Which of 11 crystals of space group P4/nmm had a degree of spin polarisation near the Fermi level of 56 %, within 2 %? We calculated one candidate after another with PBE in Quantum ESPRESSO 7.5. Each candidate's volume per atom, taken from earlier calculations, is given in the table.

| candidate | volume per atom (Å³) |
|---|---|
| LiFeAs | 14.6 |
| LaCrPO | 17.7 |
| NiPt | 13.4 |
| FeNi | 11.3 |
| CoCu | 11.4 |
| NiPd | 13.2 |
| NiCu | 11.4 |
| CaMnSi | 20.0 |
| MnAlGe | 14.9 |
| LaCoSi | 20.1 |
| CrBiPO | 17.1 |

Among crystals of space group P4/nmm, earlier results had shown that the degree of spin polarisation near the Fermi level was mostly lower where the volume per atom was larger. We used this to pick candidates. We started with CrBiPO, which gave 24 %. The value fell short of the target, so we moved to a smaller volume per atom and took CoCu (11.4 Å³), which gave 66 %. From a straight line through the two latest results, the target lay near a volume per atom of 12.8 Å³. We took NiPd, at 13.2 Å³, and obtained 67 %. The result for NiPd moved away from the target, against the rule of thumb, so the volume per atom was not all that counted. The search went on. To bring the value down, we picked MnAlGe, with a larger volume per atom of 14.9 Å³, and obtained 7 %. A linear estimate from the last two results gave a volume per atom of about 13.5 Å³. The closest remaining candidate was NiPt (13.4 Å³), which gave 56 %. It met the target of 56 %, so no further crystals were examined.